This entry searches 11 crystals that contain germanium for a band gap of 1.075 eV within 0.060 eV, calculating one candidate at a time by rVV10 in VASP 6.6.1. Before these calculations I relaxed the crystal structures with a different method, PBE.

The mean atomic mass of each candidate is already known and is listed below.

```
candidate    structure  mean atomic mass (u)
Ni3PtSi2Ge2       P4mm                  71.6
GeO2            C222_1                  34.9
NaGeN           P6_3mc                  36.5
SiGe              Pmm2                  50.4
Sc2GeTe3Se        Imm2                  89.2
SiGeSn2O8         P2/m                  38.8
GeO2            rutile                  34.9
Hf3Co3Si2Ge      P-62m                  93.5
SiGe2             Cmcm                  57.8
PtGe3Se2S2        Imm2                  79.4
ZnGeO3            C2/m                  37.2
```

For crystals that contain germanium, earlier results show that a smaller band gap mostly comes with a higher mean atomic mass. This guides my choice among the candidates.

A first calculation, for PtGe3Se2S2, gives a band gap of 0.000 eV. The result stays under the target, so the next candidate should have a lower mean atomic mass. For SiGe, with 50.4 u, I get 0.485 eV. That is too low, so I turn to a crystal with a lower mean atomic mass: GeO2 (rutile), whose mean atomic mass is 34.9 u. It gives 1.095 eV. With this result the crystal matches the target, and I stop.